The task was to set the thickness of a film with (010) faces so that InSe (Pnnm) had a surface energy of 0.771 J/m², within 0.003 J/m². Calculations with PET-MAD-S 1.6 in UPET answered it. Runs were possible only at 5.6, 11.1, 16.7 and 22.2 Å.

A first run at 5.6 Å came out at 0.631 J/m². The first run sat at the edge of the available settings, and its value came out too low. That left one side to search. 11.1 Å came next and gave 0.769 J/m². That met the tolerance. The search was over after two runs.